Adjusting biaxial strain in the (100) plane to bring In2Au2S3O3 (C2) to a target band gap

Question: at which biaxial strain in the (100) plane does the band gap of In2Au2S3O3 (C2) reach 0.513 eV, within 0.010 eV? I answer it with PW91 calculations in VASP. The structures were relaxed beforehand with PBEsol, not with the method used here. I can only run the calculations at -2, -1, 0, +1 and +2 %.

The first setting I try is 0 %. Result: 0.432 eV. This falls short of the target. I do not yet know the direction, so the second run is at −1 %. Result: 0.507 eV. This is close enough to 0.513 eV, and the search ends.